Here the biaxial strain in the (10-10) plane is varied until the volume per atom of Mn3Ir (P6_3/mmc) comes to 11.675 Å³, allowing 0.020 Å³ either way. Each run is a PBE calculation in the unnamed plane-wave code. Runs can be set up at 0, +0.8, +1.6 and +2.4 %, but not at any setting other than these.

The first run, at +1.6 %, gives 11.917 Å³.

The value so far is too high. Since stretching a crystal usually gives it more volume, the next setting to try is 0 %, which gives 11.677 Å³. That is within tolerance of the target, so the search stops here.